Searching crystals that contain antimony for a target effective electron mass

Which of the 11 crystals that contain antimony reaches an effective electron mass of 0.53 mₑ, within 0.02 mₑ, follows from calculations with PBEsol in VASP 6.6.1, run for one candidate at a time.

Earlier calculations give the band gap of each candidate, as the following table lists.

```
candidate	structure	band gap (eV)
Al4GaSb5	Cm	0.92
SrCa2Sb2	P-3m1	1.05
YBiSbBrO4	I4/mmm	0.81
CsSbF6	R-3	5.15
KCrSbAsS7	P1	0.41
Al8Sb4AsP3	I-4m2	0.54
Ga5Sb2AsP2	Cm	0.33
Li5SbO5	C2/m	3.08
ScAl2InSb4	Pmm2	0.66
Al3GaSb3As	Cm	0.38
Sb2SeSI2	Pmn2_1	1.16
```

Among crystals that contain antimony, a larger band gap mostly goes with a larger effective electron mass, according to earlier results. The search uses this to choose candidates.

The first candidate is Al3GaSb3As. Its effective electron mass is 0.06 mₑ. The value is too low, so Li5SbO5, with a larger band gap of 3.08 eV, comes next and gives 0.54 mₑ. The crystal therefore fits the target, which ends the search.